For In3Sb2P (I-4m2), the biaxial strain in the (001) plane is to be found at which the volume per atom equals 32.02 Å³ within 0.02 Å³. Runs are made with PET-MAD-S 1.6 in UPET 0.3.1. No settings other than 0, +0.5, +1 and +1.5 % are available for runs.

A first calculation is made at 0 %, with the result 31.62 Å³. A value that is too low has been obtained up to this point. Given that stretching a crystal usually gives it more volume, the next run is made at +1 %. The result is 31.90 Å³. The last two runs, joined by a straight line, put the target at roughly +1.43 %. The run is made at +1.5 %, the nearest available setting, and gives 32.03 Å³. The tolerance is met, and no further runs are needed. In all, three runs were made.